Which biaxial strain in the (010) plane gives Si2GeSn3N8 (Pm) the minimum direct gap I wanted

I wanted to find the biaxial strain in the (010) plane at which Si2GeSn3N8 (Pm) has a minimum direct gap of 3.41 eV, give or take 0.03 eV, and used PBE0@PBE in GPAW to get there. All geometries had been relaxed with PBE before I ran these calculations. I can only run the calculations at -1.6, -0.8, 0, +0.8 and +1.6 %, so the answer has to come from one of those settings.

First I tried 0 %. That gives 3.18 eV. That is too low, and one run doesn't tell me which way to go, so I made a second run at +0.8 %. It gives 3.03 eV. The straight line through the last two results hits the target around −1.23 %. The closest setting is −1.6 %, and that gives 3.41 eV. That meets the target within the tolerance, after three runs.